**Choosing among crystals with the rock-salt structure by their densities**

Among 13 crystals with the rock-salt structure, we look for one with a density within 0.200 g/cm³ of 8.452 g/cm³. Calculations with LDA in VASP 6.6.1 are run for one candidate at a time.

We already know the mean atomic mass of each candidate. The values are these:

```
candidate  mean atomic mass (u)
MoC                          54
VN                           32
DyAs                        119
PbTe                        167
GeSb                         97
ScP                          38
AgSe                         93
MgS                          28
NaF                          21
VSi                          40
GaSi                         49
ZrN                          53
BaO                          77
```

Earlier results for crystals with the rock-salt structure show that those with a higher mean atomic mass mostly have a higher density. This guides the choice. First, NaF is calculated. The result is 3.052 g/cm³. The value falls short of the target, which points to a crystal with a higher mean atomic mass. GeSb has 97 u, and its calculation gives 6.944 g/cm³. A straight line through the last two results puts the target at a mean atomic mass of about 126 u. Among the remaining candidates, DyAs comes nearest, with 119 u, and gives 8.627 g/cm³. Since this result lies within the tolerance, this crystal is the one sought.